Progress report: share of Ni replaced by Fe and the lattice parameter a of Ni (fcc)

My target is a lattice parameter a of 3.556 Å for Ni (fcc), with a tolerance of 0.005 Å. I vary the share of Ni replaced by Fe and calculate each setting with EAM in LAMMPS. Runs are possible only at 0, 25, 50 and 75 %, so the answer has to come from these settings.

At 75 % I get 3.593 Å. Since the first value, taken at one end of the available settings, was too high, the remaining candidates all lie on a single side. Next comes 25 %, and it gives 3.541 Å. From a straight line through the two most recent points, the target should be near 39 %. Running at 50 %, the closest available setting, gives 3.566 Å. I found no setting that works. The target of 3.556 Å falls between the results for 25 % and 50 %, and there is no available setting between these two. Both results miss the tolerance. The closest is 50 %, at 3.566 Å. Interpolating linearly, I estimate that the target would be reached at about 40 %.